The biaxial strain in the (001) plane at which the minimum direct gap of CaF2 (fluorite) reaches 7.579 eV, within 0.005 eV, was determined from PBE+D3(BJ) calculations performed with Quantum ESPRESSO. The available settings are restricted to -3, -2, -1 and 0 %.

The search was started at 0 %, where 7.530 eV was found. The first run was performed at an end of the range of settings and fell short of the target. The remaining candidates therefore lay on one side only, and the calculation was repeated with -2 %, giving 7.610 eV. A straight line through the last two runs reaches the target at about -1.2 %. The nearest available setting, -1 %, gave 7.577 eV. The target of 7.579 eV is thus met within the tolerance, and the search was concluded after three runs.